To identify which of 13 crystals that contain nickel reaches a density of states at the Fermi level of 0.533 states/eV per atom, within 0.040 states/eV per atom, the candidates are calculated in turn with PBE in GPAW 26.7.0.

The table below lists the mean nearest-neighbour distance of the candidates as known from earlier calculations.

\begin{tabular}{lr}
\hline
candidate & mean nearest-neighbour distance (Å) \\
\hline
NiIrSi (half-Heusler) & 2.40 \\
MnNi (CsCl type) & 2.53 \\
Ni3PtGe4 (Pm) & 2.39 \\
NiSi2 (fluorite) & 2.36 \\
CoNiMo (I4mm) & 2.53 \\
Fe2CoNi (P4/mmm) & 2.47 \\
CoNiSiGe (P2\_1) & 2.36 \\
NiIrSi2 (Pmn2\_1) & 2.37 \\
NiTe (NiAs type) & 2.65 \\
CoNiRu (I4mm) & 2.52 \\
BaNi2As2 (I4/mmm) & 2.59 \\
NiPtSi2 (Pmc2\_1) & 2.34 \\
MnNiPdPt (Pmmm) & 2.68 \\
\hline
\end{tabular}

Among crystals that contain nickel, a higher density of states at the Fermi level is mostly seen where the mean nearest-neighbour distance is larger, according to earlier results. This guides the selection. The first candidate is Ni3PtGe4, for which a density of states at the Fermi level of 0.359 states/eV per atom is obtained. As the value is too low, Fe2CoNi is calculated next, its mean nearest-neighbour distance being larger at 2.47 Å. The result is 1.048 states/eV per atom. Linear estimation from the last two results gives a mean nearest-neighbour distance of about 2.41 Å. The nearest remaining candidate, NiIrSi (2.40 Å), is calculated and gives 0.825 states/eV per atom. No crystal was found. To reach 0.533 states/eV per atom, a mean nearest-neighbour distance between 2.39 Å and 2.40 Å would be required according to the results and the search rule, and no untried candidate has one. The value for Ni3PtGe4, 0.359 states/eV per atom, came closest.